We want the maximum zone-centre phonon frequency without LO shift of WS2 (single layer) at 436.86 cm⁻¹, within 1.00 cm⁻¹, and need the biaxial strain in its plane that gets us there. Method: GFN1-xTB, program: tblite. The available settings are limited to -2, -1, 0, +1 and +2 %, and the answer must be sought among these.

Starting point 0 %, result 449.99 cm⁻¹.

That is too high, and one run doesn't show which way to go, so we tried +1 % next. It gives 443.35 cm⁻¹.

Drawing a straight line through the last two points puts the target near +2.0 %. So next is +2 %: 436.45 cm⁻¹.

That matches 436.86 cm⁻¹ within the tolerance. Search finished.